## Finding the biaxial strain in the (001) plane that gives Al2Ir (P4/mmm) a chosen Fermi velocity

Our task is to find the biaxial strain in the (001) plane at which Al2Ir (P4/mmm) has a Fermi velocity of 8.13 ×10⁵ m/s, within 0.03 ×10⁵ m/s. Calculations with PBE, run in GPAW, will answer it. The choice is restricted to 0, +1, +2 and +3 %, since these are the only settings at which a run can be made.

Our first calculation is made at 0 %. It gives 8.35 ×10⁵ m/s. An extreme setting was used first, and it produced a value above what we want. The search can only go one way from there. The next run, with +1 %, gives 8.13 ×10⁵ m/s. This meets the tolerance, and no further runs are needed.